For ZnCdTe2 (R3m), we look for the biaxial strain in the (0001) plane that brings the mean nearest-neighbour distance to 2.737 Å, allowing a deviation of 0.002 Å, and we do so by running PBE calculations in the unnamed code. The only settings at which we can run the calculation are -2, -1, 0, +1 and +2 %.

Starting at 0 %, we obtain 2.726 Å. To correct a value that is too low, we use the fact that stretching a crystal usually moves its atoms apart. It points to +2 % as the next setting, for which we find 2.742 Å. The straight line through the two most recent runs crosses the target at about +1.4 %. Taking the closest available setting, +1 %, we find 2.734 Å. The target of 2.737 Å falls between the results for +1 % and +2 %, two adjacent settings, and neither is close enough to count. We therefore report the closer one, +1 %, with 2.734 Å, and note that a linear estimate puts the target at about +1.4 %.

For reference, the runs discussed above are gathered in the following table in the order in which they were made.

```
strain (%)  mean nearest-neighbour distance (Å)
0                                         2.726
2                                         2.742
1                                         2.734
```